### Setting the maximum gap near the Fermi level of Sc3Al2GaN6 (Cm) by share of N replaced by O

At which share of N replaced by O does the maximum gap near the Fermi level of Sc3Al2GaN6 (Cm) come to 1.989 eV, within 0.020 eV? Calculations with LDA in ABINIT answer this. The crystal structures were relaxed beforehand with a different method, r2SCAN. Only the settings 0, 5.56, 8.33 and 16.67 % can be run.

The first run, at 16.67 %, gives 1.778 eV. First run at an extreme setting: value too low. Remaining settings are all on one side. Next run: 8.33 %, result 1.892 eV. From a straight line through the two latest results, the target falls at roughly 1.2 %. The closest available setting is 0 %. It yields 2.210 eV. By a linear estimate, the target lies at about 5.8 %. Running at the nearest available setting, 5.56 %, gives 1.981 eV. The target of 1.989 eV is met within tolerance, and the search stops here.